For Si (diamond), the shear strain between [110] and [001] that gives a minimum direct gap of 3.19 eV, within 0.02 eV, is sought with mBJ calculations in VASP. Structural relaxation used a different method, r2SCAN. Runs can be made at 0, +1.12, +2.25 and +3.38 % and at no other settings.

The first run, at +3.38 %, gives 2.80 eV. The first run used the extreme setting and gave a value that is too low, so only settings on one side remain. The next is +1.12 %, which gives 3.08 eV.

A straight line through the last two runs reaches the target at about +0.2 %. The nearest available setting, 0 %, gives 3.20 eV. This is within tolerance of the target, 3.19 eV, and the search ends after three runs.